Here the search is over 10 crystals of space group Im-3m for a volume per atom of 12.2 Å³, allowing 0.3 Å³. The calculations are done one at a time with PBE in VASP 6.6.1.

Here is the mean atomic mass of every candidate, which is already available.

```
candidate,mean atomic mass (u)
Dy4Fe6RhGe6,89.6
Fe4Co3Ni,57.4
Ba4Sn3PbO12,65.2
Zr4Co7Ge6,71.4
La6Ni12Ag4Pd,90.2
Tm3Ni6Si2,83.2
Fe7Co,56.2
Fe5Mo3,70.9
TiAl3Co4,45.6
Lu4Ga12Ni,93.8
```

For crystals of space group Im-3m, earlier results show that those with a higher mean atomic mass mostly have a larger volume per atom. That helps decide which candidate to try next.

The first candidate is Tm3Ni6Si2, with a volume per atom of 14.9 Å³.

This is too high. Going to a lower mean atomic mass leads to Ba4Sn3PbO12, at 65.2 u, which gives 15.1 Å³.

The rule of thumb fails for Ba4Sn3PbO12, whose result is further off. The mean atomic mass is only part of the picture, so the search continues. Since the result is too high, I moved to a crystal with a lower mean atomic mass, namely TiAl3Co4 (45.6 u), which gives 12.0 Å³.

This crystal matches the target within tolerance, which ends the search.